The task: find the strain along [0001] under uniaxial stress at which TaAl5 (R-3c) has a mean nearest-neighbour distance of 2.719 Å, within 0.001 Å. We calculate with LDA in VASP. We treat the settings as a discrete list: 0, +0.75, +1.5 and +2.25 %. A run at any value outside this list is not possible.

The first run, at +2.25 %, gives 2.746 Å.
The value so far is too high. Since stretching a crystal usually moves its atoms apart, we move to +0.75 %, which gives 2.728 Å.
A straight line through the last two runs reaches the target at about 0.00 %. The nearest available setting is 0 %, which gives 2.719 Å.
With this value inside the tolerance, the search is complete after three runs.